## Finding the biaxial strain in the (110) plane that gives AlAs (zinc blende) a target density

Using LDA as run in CP2K, calculations are performed for AlAs (zinc blende) at several values of the biaxial strain in the (110) plane until its density lies within 0.010 g/cm³ of 3.946 g/cm³. It should be kept in mind that the runs are restricted to the settings -4.5, -3, -1.5 and 0 %.

The search begins at 0 %, where the result is 3.790 g/cm³. So far the value is too low. Since stretching a crystal usually lowers its density, the next setting should lie on the side that corrects this, and -1.5 % was chosen. It gave 3.869 g/cm³. A linear estimate from the last two points puts the target at roughly -3.0 %. The next run is therefore made at -3 %, the nearest available setting, and gives 3.947 g/cm³. This result lies close enough to the target, so no further runs are needed.